Calculations with SCAN (VASP) were used to establish which biaxial strain in the (010) plane brings the minimum direct gap of CaMgMo2N6 (Cm) to 0.433 eV, with a tolerance of 0.007 eV. Prior to computing the properties, each structure was relaxed with r2SCAN. Only the settings -2, -1, 0, +1 and +2 % were accessible in the calculations.

A value of 0.467 eV is obtained in the first run, at 0 %.

A second run at +2 % is needed, since the first value lies above the target and says nothing about the direction. It returns 0.536 eV.

A linear estimate from the last two points puts the target near −1.0 %, so the next run is at −1 %, the closest available setting. It yields 0.429 eV.

The result meets the target of 0.433 eV within the tolerance, which ends the search.